Tuning the density of SnF2 (P4_12_12) through the share of Sn replaced by Ge

Which share of Sn replaced by Ge brings the density of SnF2 (P4_12_12) to 4.354 g/cm³, give or take 0.050 g/cm³? Runs with PBE in the unnamed code settle it. The available runs cover 0, 25, 50, 75 and 100 % and nothing in between.

The first run, at 25 %, gives 4.087 g/cm³. That is too low, and a single run does not show which way to go, so a second run follows at 75 %. It gives 3.571 g/cm³. Since the result moved away from the target, the next run is at 0 %, on the opposite side. It returns 4.338 g/cm³. With the target reached within the tolerance, no further runs are needed. In total the search took three runs.